Sought among 12 crystals of space group Imm2 that contain phosphorus: a volume per atom of 16.96 Å³, within 0.30 Å³. Candidates are calculated one at a time with PBEsol in VASP. Each candidate with its mean atomic mass, known beforehand:

<table>
<tr><th>candidate</th><th>mean atomic mass (u)</th></tr>
<tr><td>Ga2In3As2P3</td><td>72.7</td></tr>
<tr><td>Ga5As3P2</td><td>63.5</td></tr>
<tr><td>Al2GaSb2P</td><td>66.4</td></tr>
<tr><td>Al5As3P2</td><td>42.2</td></tr>
<tr><td>In5As3P2</td><td>86.1</td></tr>
<tr><td>Ba4Cu4SbAsP2</td><td>88.5</td></tr>
<tr><td>GaIn4P5</td><td>68.4</td></tr>
<tr><td>Ga4InSb3P2</td><td>82.1</td></tr>
<tr><td>Al3Ga2P4N</td><td>35.8</td></tr>
<tr><td>NiSi2P3</td><td>34.6</td></tr>
<tr><td>Al2InSbP2</td><td>58.7</td></tr>
<tr><td>Ga3In2As3P2</td><td>72.6</td></tr>
</table>

Among crystals of space group Imm2 that contain phosphorus, those with a higher mean atomic mass have mostly had a larger volume per atom in earlier results, which guides the search.

For Al2InSbP2, the first candidate, volume per atom is 24.49 Å³. The value is above the target, so the next candidate has a lower mean atomic mass. This is NiSi2P3 (34.6 u), which gives 17.01 Å³. Close enough to 16.96 Å³, so this is the crystal sought.